The search concerns 15 crystals of space group P4/mmm that contain oxygen, and the goal is an elastic constant C33 of 361.1 GPa, within 8.0 GPa. With CHGNet 0.3.0 in the chgnet package, the candidates are calculated one at a time. As a starting point, the mean nearest-neighbour distance of each candidate is taken from earlier calculations and shown in the table.

| candidate | mean nearest-neighbour distance (Å) |
|---|---|
| Ba2TaFeO6 | 2.1690 |
| CsGaRu2O6 | 1.9906 |
| Sr2HfMnO6 | 2.1238 |
| La2TiNiO6 | 2.0905 |
| BaCoCO2 | 2.1376 |
| CdCoO2 | 2.2709 |
| La2ScFeO6 | 2.1576 |
| CrSO6 | 1.6788 |
| KLaSn2O6 | 2.2120 |
| PbSbNO2 | 2.2199 |
| SrCdO2 | 2.3312 |
| LaZr2CuO6 | 2.2310 |
| SrTiRu2O6 | 2.0696 |
| Ba2BiSbO6 | 2.2960 |
| La2TiFeO6 | 2.1269 |

Among crystals of space group P4/mmm that contain oxygen, a larger mean nearest-neighbour distance has mostly gone together with a lower elastic constant C33 in earlier results, and the search makes use of this.

Calculated first, Ba2TaFeO6 has an elastic constant C33 of 160.1 GPa. Since the value falls short of the target, the search moves to CsGaRu2O6, whose mean nearest-neighbour distance of 1.9906 Å is smaller. Its result is 362.0 GPa. This crystal is the one sought, and the search ends after two runs.